Matching a target effective hole mass within a set of crystals of space group Cmmm

We have 9 crystals of space group Cmmm. We want one whose effective hole mass is 1.733 mₑ, give or take 0.020 mₑ. The effective hole mass comes from r2SCAN calculations in GPAW, one crystal after another. The atomic positions and cells were first relaxed with PBEsol. Each candidate's minimum direct gap has been calculated before. The values are listed below.

```
candidate  minimum direct gap (eV)
SiGeO4                         3.8
SnTeO4                         2.1
HfGeO4                         2.2
ZrGeO4                         2.0
ZrSnO4                         2.9
ZrSiO4                         2.0
SnSiO4                         3.0
HfSiO4                         2.5
TiSiO4                         1.6
```

For crystals of space group Cmmm, a larger minimum direct gap mostly means a smaller effective hole mass. We use this to choose the next candidate.

The search begins with HfGeO4, which gives 1.677 mₑ.

This is too low. So the next crystal should have a smaller minimum direct gap. We take SnTeO4, with minimum direct gap 2.1 eV. It gives 0.630 mₑ.

The result for SnTeO4 moved away from the target. This goes against the rule of thumb. So minimum direct gap is not all that counts. The search goes on. Since the result is too low, we choose a crystal with a smaller minimum direct gap. This is TiSiO4, at 1.6 eV. Its result is 1.779 mₑ.

The result is above the target. Next: a crystal with a larger minimum direct gap, namely ZrGeO4 (2.0 eV). Result: 1.719 mₑ.

This is the crystal we wanted. It took four runs.